This page tracks a search through 11 crystals of space group P-43m that contain germanium for a minimum direct gap of 0.46 eV within 0.08 eV, with each candidate calculated separately in VASP 6.6.1 at the PBEsol level. For each candidate, the volume per atom is known from earlier work, and the table below summarises it.

```
candidate    volume per atom (Å³)
Mg4GeBr4                    29.02
Si3Ge5                      21.61
GeC7                         7.15
TiGe3O8                      9.21
Si5Ge3                      20.93
Hf4PdPt3Ge4                 18.82
Si3Ge4Sn                    22.87
Ge3C5                       10.10
Hf3GeO8                     10.46
Ca4GeBr4                    34.50
Rb4GeS4                     31.41
```

To pick candidates, we rely on what earlier results for crystals of space group P-43m that contain germanium show: those with a larger volume per atom mostly have a smaller minimum direct gap.

1. The search begins with Hf4PdPt3Ge4, at 0.91 eV.
2. Because the result is too high, we choose Si3Ge5 next, whose volume per atom of 21.61 Å³ is larger. Its value is 0.44 eV.

This is the crystal we were looking for, so the search ends here, after two runs.